I want to find, among 11 crystals of space group C2/m, one with a Debye temperature of 136 K within 9 K. Each candidate is calculated separately with SevenNet-0 in SevenNet.

For each candidate I already know the volume per atom from earlier calculations:

```
candidate   volume per atom (Å³)
W3Mo2Si10                 13.680
HfZn3AlGa2                18.344
TaCd2N3                   12.953
Co2NiRuSi8                13.556
Zr5C2N3                   12.683
HfWO5                     14.504
La2YAlO6                  13.412
Ge2OF5                    12.137
InSbOF5                   15.809
HfTa2V4N7                 10.018
Pd3Sb4                    22.036
```

In earlier results for crystals of space group C2/m, the Debye temperature is mostly lower when the volume per atom is larger. This tells me which candidate to try. My first choice is TaCd2N3, which gives 227 K. Too high. I move to a larger volume per atom and choose InSbOF5 (15.809 Å³), which gives 191 K. The value is too high, so the next candidate is HfZn3AlGa2, with a larger volume per atom of 18.344 Å³. It yields 261 K. The result for HfZn3AlGa2 moved away from the target, against the rule of thumb. So the volume per atom is not all that counts, and I continue the search. To bring the value down I need a larger volume per atom, so I calculate Pd3Sb4 (22.036 Å³) and find 139 K. With this I have found the crystal for the target of 136 K after four runs.